The goal is the biaxial strain in the (001) plane that brings the volume per atom of Zr2FeBiTe2 (P-4m2) to 21.512 Å³, with a tolerance of 0.070 Å³. The runs use PBEsol in VASP. For this question, the workflow performs runs at -3, -1.5, 0, +1.5 and +3 % and at no intermediate setting.

We start at 0 % and obtain 22.170 Å³. The value so far is too high. Since stretching a crystal usually gives it more volume, the search moves to -1.5 %, which gives 21.816 Å³. A straight line through the two latest results meets the target near -2.8 %, so the next run uses -3 % and returns 21.474 Å³. This lies within the tolerance of the target, so the search ends here.